**A target minimum direct gap among crystals of space group C2/m**

This search looks through 10 crystals of space group C2/m for a minimum direct gap of 1.6 eV, within 0.1 eV. I ran PBE calculations in CP2K for one candidate after another. All structures used here had first been relaxed with PBE+D3(BJ). Known mean atomic mass of the candidates:

| candidate | mean atomic mass (u) |
|---|---|
| WMoS4 | 68 |
| ZrHf3S8 | 74 |
| ZrHfSi2O8 | 38 |
| ZnSiO3 | 28 |
| ZrSeS | 67 |
| ZnSnO3 | 46 |
| Sn3Se4S2 | 82 |
| Nb2O5 | 38 |
| ScAuBr4 | 94 |
| TiZnO3 | 32 |

For crystals of space group C2/m, earlier results show that a higher mean atomic mass mostly goes with a smaller minimum direct gap, and I choose the next candidate on that basis. Starting candidate: Nb2O5, result 2.9 eV. To bring the value down, I picked ZrSeS, with a higher mean atomic mass (67 u), and got 0.2 eV. A straight line through the last two results puts the target at a mean atomic mass of about 52 u. Of the remaining candidates, ZnSnO3 comes nearest (46 u), and it gave 1.6 eV. With this result inside the tolerance, I have found the crystal, after three runs.